The question is which of these 11 crystals of space group I-4m2 has a mean nearest-neighbour distance of 2.12 Å, within 0.03 Å. The mean nearest-neighbour distance is calculated with PBEsol in VASP, one candidate at a time.

Here is the mean atomic mass for all candidates, which was known beforehand.

```
candidate  mean atomic mass (u)
Al2InAs3                  65.59
Ti4PC                     39.08
LaNbS4                    60.01
ScGeSbSe4                 79.32
ScGeSbS4                  52.51
SrTaNiAs2                 95.42
ScGeSbTe4                107.11
Cd2HgSe3                 110.39
AlGa2Sb3                  88.62
Sc2GeTe4                  96.13
YScP2O8                   26.98
```

Among crystals of space group I-4m2, a higher mean atomic mass has mostly gone with a larger mean nearest-neighbour distance in earlier results, so the next candidate is chosen accordingly.

1. For YScP2O8, the first candidate, the result is 1.66 Å.
2. Since the value falls short, a candidate with a higher mean atomic mass comes next. That is Al2InAs3 (65.59 u), which gives 2.49 Å.
3. Drawing a straight line through the last two results gives a mean atomic mass of roughly 48.38 u. The closest remaining match is ScGeSbS4 at 52.51 u, with a result of 2.59 Å.
4. This run on ScGeSbS4 did not follow the expected trend, so the mean atomic mass is not the only thing that counts. The search continues. To bring the value down, the next candidate has a lower mean atomic mass: Ti4PC (39.08 u). The result is 2.14 Å.

That result is within the tolerance of the target, so this is the crystal the search was after.